Searching crystals that contain oxygen for a given volume per atom

This brief searches 10 crystals that contain oxygen for one whose volume per atom is 25.81 Å³, to within 0.60 Å³. Each candidate is calculated in turn with PBE, using the unnamed plane-wave code. For every candidate, the mean atomic mass is known in advance and given below.

```
candidate     structure  mean atomic mass (u)
ZrZn6In3N5O5         P1                    49
Ba5HfO2           P-3m1                   112
HfO2             I4/mmm                    70
In3O2             P-3m1                    75
Mg2Ti3O3         P4/mmm                    30
HfSi2O6           P-3m1                    37
Ni3O              Im-3m                    48
KCdCO3F           P-6c2                    33
SnO2           P4_2/mmc                    50
KCaHfSbO6          Imm2                    48
```

Within crystals that contain oxygen, those with a higher mean atomic mass have mostly shown a larger volume per atom in earlier results, and this guides the search. We start with KCaHfSbO6, which gives 13.53 Å³. This is too low, so a crystal with a higher mean atomic mass is tried next: In3O2, whose mean atomic mass is 75 u. It gives 18.75 Å³. A linear estimate from the last two results places the target near a mean atomic mass of 112 u. The closest remaining candidate is Ba5HfO2 (112 u), which yields 33.24 Å³. No match was found. The expected mean atomic mass lies between 75 u and 112 u, based on the results collected and on the rule that steered the search. None of the candidates not yet tried falls inside this interval. The one that came closest was In3O2, with 18.75 Å³.